### Setting the biaxial strain in the (0001) plane to reach a chosen density in GaInTeSe (R3m)

The task is to set the biaxial strain in the (0001) plane so that the density of GaInTeSe (R3m) is 5.481 g/cm³, give or take 0.020 g/cm³. We use LDA calculations in CP2K. The runs are limited to -3, -1.5, 0, +1.5 and +3 %.

At -1.5 %, the first run gives 5.760 g/cm³. The value so far is too high. We know that stretching a crystal usually lowers its density. So the next run used +1.5 %. It gave 5.560 g/cm³. Fitting a straight line to the last two runs, we expect the target at about +2.7 %. We run at +3 %, as close as we can get. The result is 5.470 g/cm³. This result is within the tolerance. The search took three runs in total.